Our task is to find, among 11 films that contain niobium, a crystal whose density of states near the Fermi level is 0.507 states/eV per atom, within 0.020 states/eV per atom. Each candidate is calculated in turn with PBE, using GPAW. Below is the mean nearest-neighbour distance of each candidate, taken from earlier calculations.

| candidate | crystal structure | film | mean nearest-neighbour distance (Å) |
|---|---|---|---|
| TiNbSi2(100) | Immm | 3.6 Å | 2.54 |
| NbGe2(0001) | P6_222 | 9.1 Å | 2.64 |
| TaNbWC3(010) | Imm2 | 4.4 Å | 2.13 |
| TaNbC2(11-20) | P-6m2 | 9.3 Å | 2.10 |
| NbSiAs(100) | P4/nmm | 3.5 Å | 2.52 |
| NbMnB2(010) | Amm2 | 4.8 Å | 1.99 |
| NbWO4(100) | I-4m2 | 8.0 Å | 1.94 |
| NbWSi4(010) | – | 12 Å, Si at the surface | 2.58 |
| Nb3AsP2(010) | Imm2 | 10.1 Å | 2.50 |
| TaNb2C3(001) | I4/mmm | 20.2 Å | 2.20 |
| Ta7Nb2B6(100) | – | 9 Å, Nb at the surface | 2.17 |

A useful guide comes from earlier results for films that contain niobium. Those with a larger mean nearest-neighbour distance mostly have a higher density of states near the Fermi level, so we pick candidates with this in mind. Starting with NbWO4(100), we obtain 0.255 states/eV per atom. We fall short of the target, so the next candidate is Ta7Nb2B6(100), with a larger mean nearest-neighbour distance of 2.17 Å. Its result is 0.565 states/eV per atom. The last two results, joined by a straight line, reach the target at a mean nearest-neighbour distance of roughly 2.13 Å. TaNbWC3(010), with 2.13 Å, is the nearest candidate left, and its result is 0.494 states/eV per atom. That is close enough to the target of 0.507 states/eV per atom, so this crystal is our answer.